So, for Ni3PdSi3Ge (Pm), we're looking for the biaxial strain in the (100) plane where the density comes out at 7.14 g/cm³, within 0.01 g/cm³. Each run is a PBEsol calculation in SIESTA 5.4.2. The runs available to us cover -1, 0, +1 and +2 %, and nothing in between.

The first run, at 0 %, gives 7.07 g/cm³. With the value too low, and given that stretching a crystal usually lowers its density, the next setting to try is -1 %. It gives 7.14 g/cm³. Here the result is inside the tolerance, and the search is done after two runs.